The aim is to find, among 9 films with (010) faces, one with an ionisation energy of 7.017 eV, within 0.100 eV. Candidates are calculated one at a time with PBEsol+D3 in SIESTA 5.4.2. Structures used here come from an earlier relaxation with PBEsol.

Earlier calculations give the band gap for each candidate, as listed below.

| candidate | crystal structure | film | band gap (eV) |
|---|---|---|---|
| NaLiAl2Se4(010) | C222_1 | 9.6 Å | 1.141 |
| Al5As4P(010) | Cm | 8.0 Å | 1.105 |
| MgZnCd2S4(010) | Cm | 4.0 Å | 3.056 |
| Na2ZnSnO4(010) | C2/m | 7.9 Å | 0.625 |
| LiC(010) | Immm | 12.1 Å | 2.661 |
| CaPbF4(010) | P2_1/m | 3.8 Å | 5.191 |
| MgCd3S4(010) | P2_1/m | 3.8 Å | 1.363 |
| LiInF4(010) | Pbcn | 17.6 Å | 3.035 |
| Si2GeN4(010) | P2_1/m | 5.9 Å | 1.628 |

Among films with (010) faces, a larger band gap has mostly gone with a higher ionisation energy in earlier results. The search uses this as a guide.

NaLiAl2Se4(010) is the first candidate. Its ionisation energy is 4.415 eV. MgZnCd2S4(010) follows, as its band gap of 3.056 eV is larger and the last result was too low. The result is 6.396 eV. Since the result is too low, CaPbF4(010) is chosen for its larger band gap (5.191 eV). It gives 6.973 eV. Here the result falls within the tolerance, identifying this crystal as the one looked for.